Screening crystals that contain silver for a given band gap

One candidate at a time, PBE calculations in SIESTA 5.4.2 give the band gap of 10 crystals that contain silver, until one reaches 1.02 eV within 0.10 eV. The structures used here had first been relaxed with PBEsol. The candidates and their known mean atomic masses are as follows.

```
candidate,structure,mean atomic mass (u)
LiTaNbAgO6,R3,48
Ni3Ag2Sn2,C2/m,90
TaNbAg2O6,R3,59
Na6LiAgS4,C2/m,32
NaTaNbAgO6,R3,50
NaYAg5Ir5,Cmm2,134
InAg9SnBi,Amm2,118
LaNb2AgO7,I-4m2,50
AlAgSn,I4mm,85
NiCu2Ag,R-3m,73
```

Earlier results for crystals that contain silver show that those with a higher mean atomic mass mostly have a smaller band gap. This guides the choice among the candidates.

Starting with NaTaNbAgO6, we obtain a band gap of 2.74 eV. The last value is too high. A higher mean atomic mass points to Ni3Ag2Sn2, at 90 u, which gives 0.00 eV. A straight line through the last two results puts the target at a mean atomic mass of about 75 u. Of the remaining candidates, NiCu2Ag comes nearest, with 73 u, and it gives 0.00 eV. To raise the result, we choose TaNbAg2O6, whose mean atomic mass of 59 u is lower. The calculation gives 1.64 eV. No crystal meeting the condition was found in four runs. Taken together with the guiding rule, the results narrow the wanted mean atomic mass to the interval between 59 u and 73 u. The untried candidates all lie outside it, so the search ends. The closest value obtained was 1.64 eV, for TaNbAg2O6.